Which of these 14 crystals that contain scandium comes to a band gap of 3.949 eV, within 0.200 eV? Each is calculated in turn with PBEsol using CP2K. A relaxation with LDA preceded these calculations and fixed the structures.

Each candidate's mean atomic mass is already available, as listed here.

```
candidate          mean atomic mass (u)
ScVPb2O6 (Amm2)                   60.63
Sc2TiGeO6 (R3)                    30.64
MgScGaO4 (R3m)                    29.00
LaScTaNbO8 (C2)                   48.81
Y6ScGaN8 (C2/m)                   47.51
Ba2ScSbS6 (Fm-3m)                 63.37
ScNbO4 (P-4m2)                    33.64
ScAlO3 (C2/m)                     23.99
LaScTa2O8 (C2)                    56.15
Sc2AlGaO6 (P-6m2)                 28.26
LaScNb2O8 (C2)                    41.47
ScZnInO4 (R3m)                    41.31
ScAlMgO4 (R3m)                    22.89
Y6ScInN8 (C2/m)                   50.33
```

Previous work on crystals that contain scandium shows that their mean atomic masses and band gaps mostly move in opposite directions, which guides the selection.

Starting with Sc2AlGaO6, we obtain a band gap of 3.298 eV.

The last value is too low. A lower mean atomic mass points to ScAlMgO4, at 22.89 u, which gives 4.438 eV.

A straight line through the last two results puts the target at a mean atomic mass of about 25.19 u. Of the remaining candidates, ScAlO3 comes nearest, with 23.99 u, and it gives 3.979 eV.

That settles the search: this crystal is the one wanted.